The question here is which pressure gives B2PN (Cmm2) a lattice parameter a of 2.8143 Å, within 0.0007 Å. I calculated it with r2SCAN+D3(BJ) in VASP. Runs are possible at 0, 1, 2, 3 and 4 GPa and at no other settings.

At 0 GPa the result is 2.8221 Å.

The result so far is too high. Since pressure usually shortens the lattice parameters, I moved to 1 GPa, which gives 2.8181 Å.

The linear estimate from the last two points is about 2.0 GPa. I ran the closest available setting, 2 GPa, and got 2.8143 Å.

This meets the target of 2.8143 Å within the tolerance, and I stopped after three runs.